Objective: a uniaxial stress of −2.063 GPa ± 0.300 GPa for Fe3Co4Pt (Cmmm), reached by adjusting the strain along [001] under uniaxial stress. Method: PBEsol, run in GPAW 26.7.0. The search is confined to -2.4, -1.2, +1.2 and +2.4 %, since runs are possible at these settings only.

The initial calculation is made at +1.2 % and returns 1.637 GPa.

Status: the value is too high. It is known that more stretching needs more tensile stress. Setting −2.4 % lies on the side this indicates, and its result is −1.966 GPa.

The search ends here, since the result is close enough to the target. Total: two runs.